Locating a chosen band gap within crystals that contain caesium

Among 9 crystals that contain caesium, I searched for one whose band gap equals 0.6 eV to within 0.1 eV, using optB88-vdW calculations in VASP 6.6.1, one candidate at a time. Before these calculations, I relaxed all structures with r2SCAN.

The mean atomic mass of each candidate is already known and is listed in the following table.

| candidate | structure | mean atomic mass (u) |
|---|---|---|
| CsRbAl2Cl6 | F-43m | 49 |
| Cs2SnCl6 | Fm-3m | 66 |
| Cs2GeF6 | Fm-3m | 50 |
| CsPbBr3 | cubic perovskite | 116 |
| Cs2SnPbBr6 | P4/mmm | 107 |
| Cs2GePbO4 | C2 | 76 |
| CsRbTl2Cl6 | F-43m | 84 |
| CsSnBr3 | cubic perovskite | 98 |
| CsRbIn2Cl6 | F-43m | 66 |

I picked the next candidate using a trend seen in earlier results for crystals that contain caesium, where those with a higher mean atomic mass mostly have a smaller band gap.

Starting with CsRbTl2Cl6, I obtain 0.9 eV. The value is above the target. Moving to a higher mean atomic mass, I calculated CsSnBr3, whose mean atomic mass is 98 u, and found 0.6 eV. This crystal is therefore the one I was looking for.